**Candidates among crystals that contain scandium with a prescribed mean nearest-neighbour distance**

Which of 13 crystals that contain scandium has a mean nearest-neighbour distance of 2.6996 Å, within 0.0400 Å? Candidates were calculated one after another with PBE in GPAW. Already known for all candidates, the mean atomic mass is shown below.

\begin{tabular}{lrr}
\hline
candidate & structure & mean atomic mass (u) \\
\hline
Sc2Ta2AlGa3Si4 & C2 & 66.69 \\
Sc2GeTe4 & Cccm & 96.13 \\
Sc2SnPbO6 & R-3 & 51.18 \\
YSc5N6 & C2/m & 33.14 \\
SrScCu10 & P6/mmm & 64.00 \\
Sc2AlInN4 & Cm & 35.97 \\
SrScMnFeO6 & R3 & 33.94 \\
ScTaO4 & P2/c & 48.32 \\
Lu2ScZn9 & P-3m1 & 81.94 \\
Sc2GeTe2Se2 & Imm2 & 82.24 \\
Sc3InN4 & P4/mmm & 38.21 \\
YScGaN3 & P3m1 & 40.93 \\
Sc3ZrGaIn & P3m1 & 68.44 \\
\hline
\end{tabular}

For crystals that contain scandium, earlier results indicate that the mean nearest-neighbour distance is mostly larger where the mean atomic mass is higher. This served as a guide in the search.

Starting with SrScCu10, we obtain a mean nearest-neighbour distance of 2.5738 Å. The result falls short of the target. Moving to a higher mean atomic mass, we calculated Sc3ZrGaIn (68.44 u) and obtained 2.9026 Å. Following the linear estimate of about 65.70 u for the mean atomic mass, the next candidate was Sc2Ta2AlGa3Si4 (66.69 u), which yields 2.6874 Å. With this result within the tolerance, the crystal meets the target of 2.6996 Å, and no further candidates were examined.